The question is which of 9 crystals of space group P3m1 has a minimum optical phonon frequency of 43.6 cm⁻¹, within 2.0 cm⁻¹. I calculated candidates one at a time using LDA in CP2K 2026.2.

The table below gives the volume per atom of each candidate, taken from earlier calculations.

```
candidate  volume per atom (Å³)
ZnPb2SeS2                 22.51
Ti2Se3S                   19.41
Ga2InAs3                  24.02
Hg3SeS2                   25.87
Cd2AsI                    31.95
AlGa2N3                   10.88
SiGePbC                   18.63
Bi2SbS3                   25.14
SnPbCS                    22.81
```

For crystals of space group P3m1, earlier results point to a pattern: a larger volume per atom usually comes with a lower minimum optical phonon frequency. That is what I went by here. For AlGa2N3, the first one I calculated, the minimum optical phonon frequency is 123.2 cm⁻¹. To bring the value down I chose Bi2SbS3, with a larger volume per atom (25.14 Å³). It gives 22.2 cm⁻¹. Drawing a straight line through the last two results points to a volume per atom near 22.12 Å³. I ran ZnPb2SeS2, with 22.51 Å³, and got 42.6 cm⁻¹. That matches the target of 43.6 cm⁻¹ within the tolerance, so this crystal is the one, found after three runs.